Using VASP with PBEsol, we looked for the biaxial strain in the (001) plane at which TiAl2 (Pmmn) attains a density of 3.520 g/cm³, accepting results within 0.007 g/cm³. Runs are available at -1.5, -0.75, 0, +0.75 and +1.5 % and at no other settings.

At 0 %, the starting point, the result is 3.466 g/cm³. The value so far is too low. Since stretching a crystal usually lowers its density, the next run moved to -1.5 %, which gave 3.541 g/cm³. From a straight line through the last pair of results, the target should be reached near -1.08 %. The nearest setting available to us is -0.75 %, and it yields 3.504 g/cm³. None of the settings gives a result within the tolerance. The target, 3.520 g/cm³, falls between the results for -1.5 % and -0.75 %, which sit next to each other in the list. Of these, -0.75 % comes closer, with 3.504 g/cm³, while a straight-line estimate between the two gives about -1.07 %.